### Finding the pressure that gives CdSiSbN (P3m1) a chosen volume per atom

In this part I wanted to find out at which pressure the volume per atom of CdSiSbN (P3m1) reaches 20.04 Å³, within 0.02 Å³. To answer this I ran calculations with LDA in CP2K. I could only run the calculations at 0, 0.5, 1 and 1.5 GPa.

The first calculation was at 0 GPa, and the result was 20.25 Å³. Because pressure lowers the volume per atom, and my value was too high, I tried 0.5 GPa next and obtained 20.11 Å³.

The last step went the right way but not far enough, so I went further on to 1 GPa. This gave 19.99 Å³. My search ended without a suitable setting. The target of 20.04 Å³ falls between the results of 0.5 GPa and 1 GPa, and since these are neighbours, there is nothing in between to try. The closest result is 19.99 Å³, for 1 GPa. Interpolating linearly, I would expect the target at about 0.79 GPa.